This section determines the biaxial strain in the (001) plane for which the density of TiTaMo4 (P2/m) is 10.70 g/cm³ within 0.01 g/cm³. All runs use r2SCAN in VASP. Runs are available at -1.5, -0.75, 0, +0.75 and +1.5 % and at no intermediate or further settings.

The run at 0 % is the first and gives 10.56 g/cm³.

Because stretching a crystal usually lowers its density, a value that is too low indicates which side to search. The next setting was -1.5 %, and the result was 10.70 g/cm³.

The result is within the tolerance, which ends the search. In total, two runs were needed.